At which share of W replaced by Nb does the volume per atom of GaW3 (Pm-3n) come to 15.60 Å³, within a tolerance of 0.09 Å³? To answer this, a series of r2SCAN calculations was run in VASP 6.6.1. Calculations are available only at 0, 16.7, 50, 83.3 and 100 %, so the answer can be given only in terms of these settings.

At 0 %, the initial run produces 15.36 Å³. The opening run used a setting at the limit of the range, and its value turned out to be too low. This left only one side of the range open, so the search moved on to 16.7 %, where the value was 15.61 Å³. No further calculation is required, as this result already lies within the tolerance.